Which of 11 crystals that contain boron has a minimum direct gap of 1.008 eV, within 0.200 eV? The minimum direct gap was calculated for one candidate at a time with PBE+D3(BJ) in GPAW 26.7.0.

The formation energy of each candidate is known from earlier calculations and is listed in the table below.

```
candidate         formation energy (eV/atom)
AlB7P2N6 (Cm)                         -0.469
ZnB2I8 (P-3m1)                        -0.244
GaB3P4 (P-43m)                        -0.209
BAsO4 (I-4)                           -1.648
BN (wurtzite)                         -1.262
B4AsN3 (P-6m2)                         0.265
AlB2Sb2As (P3m1)                       0.167
CdB2I8 (P-3m1)                        -0.285
MgB2I8 (P-3m1)                        -0.398
BNO2 (Pmm2)                           -0.692
B4PN3 (R-3m)                          -0.708
```

Earlier results for crystals that contain boron show that those with a higher formation energy mostly have a smaller minimum direct gap. This tendency guides the choice of the next candidate. The value obtained for CdB2I8, the starting candidate, is 0.626 eV. To raise the result, a candidate with a lower formation energy is needed. AlB7P2N6, at -0.469 eV/atom, gives 0.904 eV. The result falls within the tolerance, so this crystal is the one that was looked for, and the search ends after two runs.